At which pressure does the band gap of AlP (zinc blende) reach 2.26 eV, within 0.01 eV? Calculations with G0W0@PBE in ABINIT answer this. Before the calculations, each structure was relaxed with PBEsol. Runs are possible only at 0, 1.5, 3 and 6 GPa.

A first calculation at 1.5 GPa returns 2.29 eV. That is too high, and one run does not show which way to go, so a second run follows at 0 GPa. It gives 2.34 eV. Following a straight line through the last two runs leads to about 2.4 GPa. At 3 GPa, nearest to that, the result is 2.26 eV. The target of 2.26 eV is met within the tolerance, and the search is complete after three runs.